The task: find the biaxial strain in the (001) plane that gives HfNiSn (half-Heusler) a minimum direct gap of 1.32 eV, within 0.01 eV. We calculate with HSE06 in VASP 6.6.1. The crystal structures come from an earlier relaxation with PBEsol. Our data set gives results at 0, +1.2, +2.4 and +3.6 % only.

We start at 0 %. The result is 1.46 eV. The first run used a setting at one end of the range and gave a value that is too high. Only settings on one side remain. The next run therefore uses +1.2 %, which gives 1.39 eV.

We draw a straight line through the last two results. It hits the target near +2.4 %. We run at +2.4 %, the closest setting, and get 1.32 eV. This meets the target of 1.32 eV. The search ends.